### Search over biaxial strain in the (001) plane for a target density of CoPd (P4/mmm)

The aim was to find the biaxial strain in the (001) plane at which the density of CoPd (P4/mmm) reached 10.8 g/cm³, within 0.1 g/cm³. This was determined by calculations with MEAM in LAMMPS. Runs were possible only at the following settings: -1, 0, +1 and +2 %.

Starting at 0 %, the calculation gave a value of 10.6 g/cm³.

The current value was too low, and because stretching a crystal usually lowers its density, the search turned to the side this implied. At -1 % the result was 10.8 g/cm³. The value was within the tolerance, so the search concluded after two runs.